This section describes a search among 13 crystals that contain manganese for a density of 4.0 g/cm³ (tolerance 0.2 g/cm³). Candidates were calculated sequentially with PBE in the unnamed plane-wave code. The mean atomic mass of each candidate is already known and is listed below.

| candidate | mean atomic mass (u) |
|---|---|
| MnCu2 (P-3m1) | 60.7 |
| Mn2RuSe4 (R-3m) | 75.3 |
| MnO (wurtzite) | 35.5 |
| NbMnP2 (P6_3/mmc) | 52.4 |
| MnF (C2/c) | 37.0 |
| Mn2Al2Cu (P-6m2) | 45.5 |
| Mn2Al2Cu (P4mm) | 45.5 |
| Mn3Sn (P6_3/mmc) | 70.9 |
| BaMn3 (Cu3Au type) | 75.5 |
| NaLaMnMoO6 (P-1) | 40.9 |
| Mn3Ag (Fm-3m) | 68.2 |
| MnAs (WC type) | 64.9 |
| MnO (Pmmm) | 35.5 |

Earlier results for crystals that contain manganese show that those with a higher mean atomic mass mostly have a higher density, and this trend was used to guide the choice of candidates.

1. The first candidate is MnCu2, for which the density comes out at 8.7 g/cm³.
2. The value lies above the target. The next candidate, MnO (wurtzite), has a lower mean atomic mass of 35.5 u and yields 4.1 g/cm³.

Its value matches the target of 4.0 g/cm³ within the tolerance, so this is the crystal being looked for.